The task is to find, among 10 crystals that contain oxygen, a crystal whose mean nearest-neighbour distance is 2.222 Å within 0.009 Å. The calculations use PBE in the unnamed code. They are done one candidate at a time. The candidates and their known mean atomic mass:

\begin{tabular}{lrr}
\hline
candidate & structure & mean atomic mass (u) \\
\hline
Ba2PdO3 & Immm & 71.5 \\
ScZn4InO7 & P6\_3/mmc & 41.0 \\
CdO & P6\_3mc & 64.2 \\
ZrNbPb2O6 & P4/mmm & 69.5 \\
MgZnO2 & R-3m & 30.4 \\
MgZn2O3 & Cm & 33.8 \\
Zr4HfO10 & I4/m & 46.9 \\
LaMnO3 & R-3c & 48.4 \\
Mg2Al3InO8 & Cm & 26.6 \\
ZnIn2SnO6 & P-6m2 & 51.0 \\
\hline
\end{tabular}

Earlier results for crystals that contain oxygen show a trend. Those with a higher mean atomic mass mostly have a larger mean nearest-neighbour distance. We use this to guide the choice.

We start with Mg2Al3InO8. The result is 1.925 Å. We are below the target. We pick a crystal with a higher mean atomic mass. That is ZrNbPb2O6, with 69.5 u, and it gives 2.222 Å. This is the crystal we wanted. No further candidates are needed.